**Search among crystals that contain aluminium for a given minimum direct gap**

Target: a minimum direct gap of 1.16 eV, within 0.10 eV, among 11 crystals that contain aluminium. Candidates are run one by one with PBE+D3(BJ) in GPAW 26.7.0.

The volume per atom of each candidate, known from earlier calculations:

| candidate | structure | volume per atom (Å³) |
|---|---|---|
| AlGaInP3 | P3m1 | 22.06 |
| Al2InAs2P | Imm2 | 23.57 |
| Al3As2P | P3m1 | 21.95 |
| AlIn2As2P | Cm | 25.38 |
| AlBiO3 | R3m | 11.28 |
| AlBiO3 | R3c | 11.16 |
| LiAlI4 | P-4m2 | 33.25 |
| AlGaIn2Te2Se2 | Pm | 29.48 |
| AlAs | wurtzite | 22.82 |
| Al3SbAs2 | Imm2 | 24.74 |
| AlGaTe2 | P3m1 | 30.04 |

Guide for crystals that contain aluminium, from earlier results: a larger volume per atom mostly comes with a smaller minimum direct gap.

Calculated first, AlGaIn2Te2Se2 has a minimum direct gap of 0.26 eV.

The result falls short, so the search moves to a smaller volume per atom: AlAs (22.82 Å³) yields 1.79 eV.

The last two results, on a straight line, call for a volume per atom near 25.56 Å³. AlIn2As2P comes closest with 25.38 Å³ and gives 0.68 eV.

A linear estimate gives a volume per atom of about 24.27 Å³. The closest remaining candidate is Al3SbAs2, at 24.74 Å³, with 1.09 eV.

That matches the target of 1.16 eV, so this is the crystal sought. The search ends after four runs.